The band gap of AlB3N4 (Pmm2) should come to 1.994 eV, within 0.020 eV. The question is which pressure achieves this. Runs with LDA in CP2K are used to find out. Settings are fixed in advance. They are 0, 1, 2, 3 and 4 GPa, and runs are possible at these only.

At 0 GPa, the first calculation gives 2.347 eV. The first run used the setting at one end of the range. Its value was too high. Only settings on one side remain. The next run uses 1 GPa. It gives 2.201 eV. A linear estimate from the last two runs points to about 2.4 GPa. The closest setting that can be used is 2 GPa. The result there is 2.083 eV. The last two runs define a straight line. It meets the target near 2.8 GPa. The run is made at 3 GPa, the nearest setting, and gives 1.983 eV. This is within the tolerance. The search ends.